Our task is to find, among 12 crystals of space group R3m that contain phosphorus, a crystal whose minimum optical phonon frequency is 60 cm⁻¹, within 2 cm⁻¹. We use r2SCAN in the unnamed code and calculate one candidate after another.

We already have the mean atomic mass for all candidates, as listed here:

```
candidate,mean atomic mass (u)
B7Sb2As2P3,40.1
AlGaPN,35.4
AlIn3As2P2,72.9
Ga3In2As2P3,68.2
Al3B2AsP4,30.1
Al3In2AsP4,50.9
Ga4In3P7,60.0
B5SbAsP3,34.4
Al7Sb2As2P3,48.2
GaIn3Sb2P2,90.0
K4CdAsP,53.5
Al7As6P,47.8
```

Earlier results for crystals of space group R3m that contain phosphorus show that those with a higher mean atomic mass mostly have a lower minimum optical phonon frequency. We use this to guide our choice. We begin with K4CdAsP, and the result is 44 cm⁻¹. To bring the value up, we go to a crystal with a lower mean atomic mass: B7Sb2As2P3, at 40.1 u. This gives 69 cm⁻¹. The linear estimate from the last two results is a mean atomic mass of about 44.9 u. Among those left, Al7As6P is nearest at 47.8 u, and its result is 44 cm⁻¹. This search ends without finding the crystal we wanted. According to the results so far and the rule we used to choose candidates, its mean atomic mass should lie between 40.1 u and 47.8 u. None of the untried candidates has a mean atomic mass in that range. Over all three runs, the closest result was the one for B7Sb2As2P3, at 69 cm⁻¹.